This report tracks a search: we vary the biaxial strain in the (10-10) plane for WB2 (P6_3/mmc) until its volume per atom reaches 8.922 Å³ within 0.020 Å³, calculating with r2SCAN in GPAW. At present the workflow accepts just the settings -2.4, -1.6, -0.8 and 0 %.

At 0 %, the first calculation yields 9.130 Å³. The result so far is too high. Since stretching a crystal usually gives it more volume, the search moves to -0.8 %, which gives 9.022 Å³. By a linear estimate, the target lies at about -1.54 %. The run at -1.6 %, the nearest available setting, gives 8.916 Å³. This lies within the tolerance, and the search closes after three runs.